## Finding a given net spin moment per atom among sheets that contain oxygen

Which of 11 sheets that contain oxygen has a net spin moment per atom of 0.34 μB within 0.03 μB? Candidates calculated in turn with PBE+D3(BJ) using VASP 6.6.1. Mean nearest-neighbour distance for each candidate, from earlier calculations:

| candidate | form | mean nearest-neighbour distance (Å) |
|---|---|---|
| Ca2FeClO3 | single layer | 2.181 |
| CrCo3O8 | 2 layers | 1.875 |
| VClO | 2 layers | 2.082 |
| CoO2 | parallel, O over Co | 1.871 |
| Mn2FeO6 | 2 layers | 1.904 |
| FeCoO4 | single layer | 1.876 |
| VBrO | single layer | 2.137 |
| VOF | 2 layers | 1.965 |
| Mn2CrO6 | 2 layers | 1.913 |
| V2CO2 | 3 layers | 1.818 |
| CrNiO4 | 2 layers | 1.898 |

Earlier results for sheets that contain oxygen show that a larger mean nearest-neighbour distance mostly goes with a larger net spin moment per atom. This guides the choice of candidates here.

VOF first. Result 0.67 μB.

Above target. The next candidate, V2CO2, has a smaller mean nearest-neighbour distance of 1.818 Å and returns 0.15 μB.

From the last two results, linearly, target at mean nearest-neighbour distance ≈ 1.872 Å. CoO2 comes closest with 1.871 Å and gives 0.33 μB.

Accepted as the crystal looked for. Total: three runs.